In this exercise we search among 11 crystals that contain germanium for one whose effective electron mass is 0.22 mₑ within 0.01 mₑ. Each candidate is calculated in turn with PBE in VASP. For each candidate, the band gap has been calculated before, and we gather these values in the table below.

```
candidate      structure  band gap (eV)
W2GeSnO10             Pm          0.843
Hf2GeSn3N8            Pm          0.728
MgZnGe2O6         Pmc2_1          2.219
KAlGeO4             P6_3          3.714
TiGe3O8             Cmmm          0.377
SiGeSnSe6             Cc          1.104
Ge8Sn4Te8Se3S       P3m1          0.521
GeSnO2              Imma          0.852
Be2SiGeAs4           I-4          0.576
Zn2Ga2CdGeO8          Cm          0.638
HfGeO3              Amm2          2.524
```

The search is guided by a trend seen in earlier results for crystals that contain germanium. In these, the ones with a larger band gap mostly have a larger effective electron mass as well.

The search opens with Zn2Ga2CdGeO8, whose effective electron mass is 0.16 mₑ. The value lies below the target, so the next candidate should have a larger band gap. We take SiGeSnSe6, with 1.104 eV, and obtain 0.33 mₑ. If the last two results are joined by a straight line, the target falls at a band gap of about 0.802 eV. The remaining candidate closest to this is W2GeSnO10, with 0.843 eV, and we find 0.74 mₑ. With W2GeSnO10 the value moved the wrong way, which shows that the band gap is not the only thing that matters. We carry on. Since the result is too high, we choose Hf2GeSn3N8, whose band gap of 0.728 eV is smaller. The calculation gives 0.22 mₑ. We have therefore found the crystal we were looking for, after four runs in total.